Among 12 crystals of space group Pm that contain silicon, we looked for one with a minimum optical phonon frequency of 33 cm⁻¹, allowing 4 cm⁻¹, and evaluated the candidates one by one with MACE-MPA-0 in MACE.

We already had the mean atomic mass of each candidate, listed here.

```
candidate    mean atomic mass (u)
ZrTi3Si2Ge2                    55
Ti3IrSi4                       56
NiPd3Pt4Si8                    86
ZrTaSi2                        82
CoNi6IrSi8                     52
Si5SnC6                        28
PtIrSi                        138
TaPt7Si8                      111
Hf2TiNiSi4                     72
Ni6PtRuSi8                     55
Si5Ge5C2                       44
Ni7PtSi6Ge2                    57
```

Since crystals of space group Pm that contain silicon with a higher mean atomic mass have mostly shown a lower minimum optical phonon frequency in earlier results, the candidates are chosen with this in mind.

A first calculation for ZrTaSi2 yields a minimum optical phonon frequency of 69 cm⁻¹. Since the result is too high, we chose TaPt7Si8, whose mean atomic mass is higher at 111 u, and obtained 35 cm⁻¹. The result falls within the tolerance, so this is the crystal the search was looking for.